The pressure at which SnPbSb2 (R3m) reaches the wanted volume per atom

The question was at which pressure the volume per atom of SnPbSb2 (R3m) reaches 38.1 Å³, to within 0.2 Å³. I've tried to answer it with PET-MAD-S 1.6+D3(BJ) calculations in UPET 0.3.1. The calculations can only be run at 0, 1, 2 and 3 GPa.

Starting at 2 GPa, I obtained 37.4 Å³.

Because pressure lowers the volume per atom, a value that is too low tells you which side of the range to search. I therefore went to 1 GPa and got 38.6 Å³. None of the available settings gets within the tolerance. The target of 38.1 Å³ sits between the results for 1 GPa and 2 GPa, adjacent settings, and the better of them is 1 GPa with 38.6 Å³. A linear interpolation suggests the target would be reached at about 1.4 GPa.